Tuning the Poisson's ratio of PtS (P4_2/mmc) by pressure

The aim was to find the pressure at which the Poisson's ratio of PtS (P4_2/mmc) reached 0.406, within 0.002. This was done with PBEsol calculations in VASP. Only the settings 0, 2.5, 5, 7.5 and 10 GPa were available for the runs.

The first value obtained, at 0 GPa, was 0.395.
At the outermost setting the value was too low. This left the settings on one side only, and of these 5 GPa was taken next. It gave 0.417.
Drawing a straight line through the last two results placed the target near 2.5 GPa. The closest setting available was 2.5 GPa, and it gave 0.406.
This met the target within the tolerance, which concluded the search.